For WS2 (P6_3/mmc), we look for the biaxial strain in the (0001) plane that brings the in-plane stress to 2.06 GPa, allowing a tolerance of 0.40 GPa. Each run is a calculation with CHGNet 0.3.0+D3(BJ) in the chgnet package. It is worth stating the constraint explicitly: the only settings available for runs are -2, -1, +1 and +2 %.

A first run at −1 % yields −2.59 GPa. The value so far is too low. Since more stretching needs more tensile stress, the next setting should lie on the side this indicates, and so we take +2 %, which gives 3.96 GPa.

A linear estimate from the last two runs puts the target at roughly +1.1 %. The nearest setting is +1 %, which gives 2.31 GPa. This is within the tolerance, and the search is complete after three runs.